The task is to find, among 11 crystals that contain vanadium, one whose maximum zone-centre phonon frequency without LO shift is 235 cm⁻¹ within 20 cm⁻¹. Calculations use PET-OMat-S in UPET, one crystal at a time.

Candidates and their volume per atom, known from earlier calculations:

```json
[
  {"candidate": "Ta2VO6 (P-42_1m)", "volume per atom (Å³)": 12.10},
  {"candidate": "ZrHfV2O8 (C222)", "volume per atom (Å³)": 12.92},
  {"candidate": "TaV2CrC4 (C2/m)", "volume per atom (Å³)": 9.57},
  {"candidate": "Hf2TiVO8 (Pmm2)", "volume per atom (Å³)": 12.91},
  {"candidate": "MgV2SnO8 (Amm2)", "volume per atom (Å³)": 12.62},
  {"candidate": "TiVCr4C4 (C2/m)", "volume per atom (Å³)": 9.83},
  {"candidate": "Li2VSbO6 (P4/m)", "volume per atom (Å³)": 10.68},
  {"candidate": "VRh (CsCl type)", "volume per atom (Å³)": 14.05},
  {"candidate": "NbVN2 (Imm2)", "volume per atom (Å³)": 9.94},
  {"candidate": "V2Se5 (Pbam)", "volume per atom (Å³)": 23.86},
  {"candidate": "V8Cr (I4/mmm)", "volume per atom (Å³)": 13.21}
]
```

Among crystals that contain vanadium, a larger volume per atom has mostly gone with a lower maximum zone-centre phonon frequency without LO shift in earlier results, and the choice follows this.

Calculated first, VRh has a maximum zone-centre phonon frequency without LO shift of 87 cm⁻¹.

That is too low, so a crystal with a smaller volume per atom is next: MgV2SnO8, at 12.62 Å³. It gives 826 cm⁻¹.

On a straight line through the last two points, the target lies near a volume per atom of 13.76 Å³. V8Cr (13.21 Å³) is nearest and yields 244 cm⁻¹.

That matches the target of 235 cm⁻¹, so this is the crystal sought. The search ends after three runs.